# Tuning Ba2HfTiO6 (P4mm) to a target mean nearest-neighbour distance by way of the biaxial strain in the (001) plane

The question is at which biaxial strain in the (001) plane the mean nearest-neighbour distance of Ba2HfTiO6 (P4mm) comes to 2.101 Å, within 0.003 Å. It is settled by PET-OMAD-S calculations run in UPET. Possible settings: -3.6, -2.4, -1.2 and 0 % only.

First run at 0 % gives 2.132 Å.

Stretching a crystal usually moves its atoms apart. With the current value too high, that points to -1.2 %, which gives 2.120 Å.

Drawing a straight line through the last two results puts the target near -3.1 %. Next run at -3.6 %, the nearest available, gives 2.082 Å.

A straight line through the last two runs reaches the target at about -2.4 %. The nearest available setting is -2.4 %, which gives 2.102 Å.

This is within the tolerance, so the search ends.

All runs above, in order of execution:

\begin{tabular}{lr}
\hline
strain (\%) & mean nearest-neighbour distance (Å) \\
\hline
0 & 2.132 \\
-1.2 & 2.120 \\
-3.6 & 2.082 \\
-2.4 & 2.102 \\
\hline
\end{tabular}